Here 14 crystals of two elements are searched for a Fermi velocity of 2.440 ×10⁵ m/s, within 0.400 ×10⁵ m/s. PBE runs in GPAW take them one after another. For each candidate, earlier calculations have already given the volume per atom:

| candidate | volume per atom (Å³) |
|---|---|
| In2Ag (P6/mmm) | 23.947 |
| NiAu (WC type) | 14.887 |
| Al2Pb (I4/mmm) | 22.540 |
| CaGa2 (R-3m) | 25.161 |
| ZrPd (CsCl type) | 18.815 |
| VSi (zinc blende) | 21.242 |
| InP (WC type) | 21.954 |
| Zn2Bi (P6/mmm) | 21.923 |
| InAu (CsCl type) | 21.441 |
| GeC (rock salt) | 10.466 |
| GaAs (rock salt) | 19.664 |
| NiPd (CsCl type) | 13.310 |
| WP (P6_3/mmc) | 17.976 |
| Fe2Ni (P-3m1) | 11.643 |

In earlier results on crystals of two elements, volumes per atom and Fermi velocities mostly rise together: a larger volume per atom, a higher Fermi velocity. That guides the choice.

Al2Pb comes first, with a Fermi velocity of 11.123 ×10⁵ m/s. Above target, so Fe2Ni is chosen for its smaller volume per atom of 11.643 Å³. It yields 2.673 ×10⁵ m/s. The search ends here, after two runs. This crystal is the one sought.